Goal: an elastic constant C11 of 306.98 GPa, to within 9.00 GPa. The candidates are 10 crystals that contain tin. PBEsol calculations in SIESTA 5.4.2 are run for one at a time.

Below is the mean nearest-neighbour distance of each candidate, taken from earlier calculations.

| candidate | mean nearest-neighbour distance (Å) |
|---|---|
| Ge3Sn5 (P-43m) | 2.700 |
| SnP (P-3m1) | 2.431 |
| RbKSn2O3 (R-3m) | 2.341 |
| MgSnTe2 (P4/mmm) | 3.071 |
| SrCaSn2O6 (P4/mmm) | 2.197 |
| MgSnSe2 (P4/mmm) | 2.889 |
| SnPbSO2 (P4/mmm) | 2.332 |
| CdSnF4 (R-3m) | 2.360 |
| MgSnS2 (P4/mmm) | 2.765 |
| SnO2 (fluorite) | 2.223 |

The choice is guided by earlier results. In crystals that contain tin, a larger mean nearest-neighbour distance mostly comes with a lower elastic constant C11. The first candidate is MgSnTe2. Its elastic constant C11 comes out at 89.17 GPa. Below target, so the search turns to a smaller mean nearest-neighbour distance. Ge3Sn5 has 2.700 Å and gives 75.60 GPa. For Ge3Sn5, the value went the wrong way. So mean nearest-neighbour distance alone does not decide the result. We continue. Since the result is below the target, a crystal with a smaller mean nearest-neighbour distance is chosen next. This is SrCaSn2O6, whose mean nearest-neighbour distance is 2.197 Å, and it gives 310.63 GPa. That is close enough to 306.98 GPa. The search ends after three runs.